The task is to find the pressure that gives Ti2CS2 (I4/mmm) a lattice parameter a of 4.031 Å. The result may differ from the target by 0.002 Å. Each run uses PBE+D3(BJ) in the unnamed plane-wave code. Calculations are available only at 0, 2, 4, 6 and 8 GPa.

The first setting tried is 0 GPa. The calculation gives 4.048 Å. The last value was too high. It is known that pressure usually shortens the lattice parameters. We therefore try 2 GPa. With this setting the result is 4.038 Å. A straight line through the two latest runs suggests about 3.4 GPa. The run is made at 4 GPa, the closest available setting. It gives 4.030 Å. That meets the target of 4.031 Å. No further runs are needed.